For La2TiRuO6 (P4/mmm), the pressure is varied until the lattice parameter c comes within 0.0050 Å of 7.7522 Å. All runs use r2SCAN in VASP. Calculations can be run at 0, 2, 4, 6 and 8 GPa and at no other settings.

The first calculation is done at 0 GPa. It gives 7.7905 Å. The last result was too high. The choice of the next setting follows from the fact that pressure usually shortens the lattice parameters. That setting is 2 GPa. It yields 7.7660 Å. A straight line through the last two runs reaches the target at about 3.1 GPa. The nearest available setting is 4 GPa. It gives 7.7424 Å. The target of 7.7522 Å is bracketed by 2 GPa and 4 GPa. These are adjacent settings. Neither result lies within the tolerance. 4 GPa gives the closest value, 7.7424 Å. On a straight line between the two, the target is reached at about 3.2 GPa.